Selecting a crystal with a target volume per atom from crystals that contain caesium

From 14 crystals that contain caesium, a crystal with a volume per atom of 45.9 Å³, within 2.0 Å³, was sought. Each candidate was calculated individually with PBE in VASP 6.6.1.

The mean atomic mass was already known for every candidate and is listed below.

```
candidate   structure  mean atomic mass (u)
CsAs2          P4/nmm                  94.3
CsBr2        fluorite                  97.6
Cs4I            Pm-3m                 131.7
CsBa           P4/mmm                 135.1
CsTl2          rutile                 180.6
CsTlAs         P4/nmm                 137.4
CsSe            Fd-3m                 105.9
Cs3Nb      Cu3Au type                 122.9
Cs3S           I4/mmm                 107.7
CsTl2H3        P6/mmm                  90.8
CsTl           P4/mmm                 168.6
CsMg3            Pmm2                  51.5
Cs2Na          I4/mmm                  96.3
CsAs2          P6/mmm                  94.3
```

Earlier results for crystals that contain caesium had shown a tendency for those with a higher mean atomic mass to have a larger volume per atom as well, and the search made use of this. For CsAs2 (P6/mmm), the first crystal calculated, the result was 34.8 Å³. As the last result was too low, the search moved to a higher mean atomic mass and took Cs3S (107.7 u), giving 45.2 Å³. This matched the target of 45.9 Å³ within the tolerance, so this crystal was the one being looked for.